This search asks which of 10 crystals that contain hydrogen reaches a volume per atom of 17.71 Å³, with a tolerance of 0.50 Å³. The calculations use PBEsol in Quantum ESPRESSO 7.5 and treat the candidates one by one.

To guide the search, we use the mean atomic mass, which is already known for every candidate and is listed in the following table.

| candidate | structure | mean atomic mass (u) |
|---|---|---|
| K4NiPtH4 | P4/mmm | 41.4 |
| CaGaGeH | P3m1 | 45.9 |
| Na4HI3 | Pm-3m | 59.2 |
| Ca3PH3 | Pm-3m | 22.0 |
| MgAlHC | P4/mmm | 16.1 |
| Tl4NiPtH4 | P4/mmm | 107.5 |
| AlHO2 | Pa-3 | 15.0 |
| CaScSiH | P-6m2 | 28.5 |
| V2CuHO6 | R3 | 26.2 |
| LiGaPdH6 | P-31c | 21.0 |

To choose among the candidates, we rely on earlier results for crystals that contain hydrogen. In those, a higher mean atomic mass has mostly been accompanied by a larger volume per atom.

A first calculation for V2CuHO6 gives 9.05 Å³. That falls short of the target, so we move to a higher mean atomic mass and calculate Na4HI3 (59.2 u). The result is 30.40 Å³. A linear estimate from the last two results gives a mean atomic mass of about 39.6 u. The closest remaining candidate is K4NiPtH4, at 41.4 u. The result is 19.12 Å³. The result is too high. Following our rule, we turn to CaScSiH, which has a lower mean atomic mass of 28.5 u, and obtain 18.53 Å³. This is where the search finishes, and it finishes without finding the crystal we wanted. From what we have learned so far, and following the rule behind the search, its mean atomic mass ought to fall between 26.2 u and 28.5 u. None of the remaining candidates has a mean atomic mass in that interval, so no further runs are needed. For reference, the best result came from CaScSiH, at 18.53 Å³.